Tuning the volume per atom of Ag4Sb4Se7S (R3m) by share of Ag replaced by Na

At what share of Ag replaced by Na does the volume per atom of Ag4Sb4Se7S (R3m) equal 22.44 Å³ to within 0.10 Å³? This is determined by PBEsol calculations in the unnamed code. Runs can be performed at 0, 25, 50, 75 and 100 %, and at no other setting.

Run 1: at 50 %, result 23.56 Å³. Too high. With one point the direction is undetermined, so the next run is at 75 %: 24.31 Å³.

The last step went the wrong way, so the next run is at 0 %, on the other side. It gives 22.49 Å³. The result lies within the tolerance, so the search ends here.